# Search over shear strain between [1-100] and [11-20] for a chosen band gap in La2O3 (P-3m1)

For La2O3 (P-3m1), the shear strain between [1-100] and [11-20] giving a band gap of 3.74 eV within 0.01 eV is sought by calculation (PBEsol, VASP 6.6.1). Only the following settings are open for runs: 0, +2.25, +4.5 and +6.75 %.

Starting at 0 %, the result is 3.78 eV. The starting setting was the end of the available range, and its value was too high. The search can move in one direction only. Next: +4.5 %, giving 3.68 eV. A straight line through the last two runs reaches the target at about +1.8 %. Nearest available setting +2.25 %: 3.74 eV. That meets the target 3.74 eV within tolerance. Search stopped after three runs.